This search aims to identify, among 15 films with (001) faces, one whose ionisation energy equals 8.1 eV within 0.2 eV. The ionisation energy of each candidate is computed individually with PBE in Quantum ESPRESSO.

The following table gives, for each candidate, the mean nearest-neighbour distance taken from earlier calculations.

```json
[
  {"candidate": "CsClO4(001)", "crystal structure": "F-43m", "film": "12.1 Å", "mean nearest-neighbour distance (Å)": 1.789},
  {"candidate": "TaNO(001)", "crystal structure": "P2_1/c", "film": "7.7 Å", "mean nearest-neighbour distance (Å)": 1.944},
  {"candidate": "YVO4(001)", "crystal structure": "I4_1/a", "film": "11.3 Å", "mean nearest-neighbour distance (Å)": 1.826},
  {"candidate": "CdSb(001)", "crystal structure": "Pbca", "film": "4.4 Å", "mean nearest-neighbour distance (Å)": 2.775},
  {"candidate": "HfTiO4(001)", "crystal structure": "C2/m", "film": "13.0 Å", "mean nearest-neighbour distance (Å)": 1.902},
  {"candidate": "LiInO2(001)", "crystal structure": "I4_1/amd", "film": "9.5 Å", "mean nearest-neighbour distance (Å)": 2.177},
  {"candidate": "GeO2(001)", "crystal structure": "P4_12_12", "film": "7.3 Å", "mean nearest-neighbour distance (Å)": 1.727},
  {"candidate": "BiAsO4(001)", "crystal structure": "I4_1/a", "film": "5.9 Å", "mean nearest-neighbour distance (Å)": 1.847},
  {"candidate": "BiS2(001)", "crystal structure": "C2/m", "film": "4.4 Å", "mean nearest-neighbour distance (Å)": 2.405},
  {"candidate": "ScTaO4(001)", "crystal structure": "P2/c", "film": "5.2 Å", "mean nearest-neighbour distance (Å)": 1.907},
  {"candidate": "K2SnTe3(001)", "crystal structure": "Cmce", "film": "4.4 Å", "mean nearest-neighbour distance (Å)": 2.998},
  {"candidate": "Ba2TiO4(001)", "crystal structure": "I4/mmm", "film": "20.2 Å", "mean nearest-neighbour distance (Å)": 2.221},
  {"candidate": "LaNbO4(001)", "crystal structure": "I4_1/a", "film": "11.7 Å", "mean nearest-neighbour distance (Å)": 1.965},
  {"candidate": "SnTe(001)", "crystal structure": "rock salt", "film": "16.0 Å", "mean nearest-neighbour distance (Å)": 3.067},
  {"candidate": "CaSe(001)", "crystal structure": "rock salt", "film": "17.9 Å", "mean nearest-neighbour distance (Å)": 2.951}
]
```

Among films with (001) faces, earlier results indicate that a larger mean nearest-neighbour distance mostly goes with a lower ionisation energy. The search uses this as a guide.

The search starts with BiS2(001), for which the calculation gives 5.6 eV. This is below the target, so a crystal with a smaller mean nearest-neighbour distance is taken next. The choice is CsClO4(001), whose mean nearest-neighbour distance is 1.789 Å, and it gives 7.0 eV. As the value is too low, a candidate with a smaller mean nearest-neighbour distance is selected, namely GeO2(001), with 1.727 Å. Its result is 8.1 eV. With this result inside the tolerance, the search identifies this crystal as the one sought.